At which biaxial strain in the (001) plane does the mean nearest-neighbour distance of Zn5SeS4 (I-4m2) come to 2.359 Å, within 0.001 Å? The following runs with Stillinger-Weber in LAMMPS settle this. In this workflow the setting can take the values -2.4, -1.2, 0, +1.2 and +2.4 % and nothing in between.

The first run, at +1.2 %, gives 2.368 Å. The current value is too high. Since stretching a crystal usually moves its atoms apart, the next setting has to lie on the side that corrects this, which is -1.2 %. It gives 2.352 Å. Drawing a straight line through the last two results, we expect the target near -0.1 %. We run the closest available setting, 0 %, and get 2.359 Å. That is close enough to 2.359 Å to fall within the tolerance, and the search stops after three runs.